At what biaxial strain in the (0001) plane does the density of RhRu5 (P-3m1) come to 11.79 g/cm³, within 0.04 g/cm³? I answered this with PBE calculations in GPAW 26.7.0. The calculations were limited to the settings -2.4, -1.2, 0, +1.2 and +2.4 %. Any answer therefore refers to one of these values rather than to a point in between.

I started at 0 %, which gives 12.21 g/cm³. It is known that stretching a crystal usually lowers its density. As the result up to this point was too high, this pointed towards +1.2 %, which gave 12.00 g/cm³. A linear estimate from the last two runs puts the target at roughly +2.4 %, so the next run was at +2.4 %, the closest setting available. It gives 11.80 g/cm³. This is within the tolerance, so the search ended here.